Searching crystals that contain fluorine for a target refractive index

This protocol describes a search through 10 crystals that contain fluorine for a refractive index of 1.610, within 0.005. The candidates are calculated one by one with VASP at the PBE+D3(BJ) level. The table below lists the minimum direct gap of each candidate, known from earlier calculations.

| candidate | structure | minimum direct gap (eV) |
|---|---|---|
| TiSnF8 | Cmmm | 3.6 |
| CsF | CsCl type | 6.1 |
| SbOF | Pna2_1 | 3.7 |
| SnF4 | I4/mmm | 3.3 |
| RbCdF3 | cubic perovskite | 4.5 |
| GeF4 | I4/mmm | 4.0 |
| MgB2F8 | P-3m1 | 8.3 |
| BiF5 | I4/m | 2.2 |
| BeBrF | Ima2 | 5.5 |
| TaF5 | I4/m | 5.0 |

To guide the choice, we rely on a trend seen in earlier results for crystals that contain fluorine: where the minimum direct gap is larger, the refractive index is mostly lower. We begin with SbOF. Result: 1.952. The result is above the target. We therefore choose a candidate with a larger minimum direct gap, namely MgB2F8 (8.3 eV), and obtain 1.343. Joining the two latest results by a straight line, we expect the target near a minimum direct gap of 6.3 eV. We take CsF, whose minimum direct gap of 6.1 eV is nearest, and obtain 1.613. CsF meets the target of 1.610 with 1.613. The search took three runs.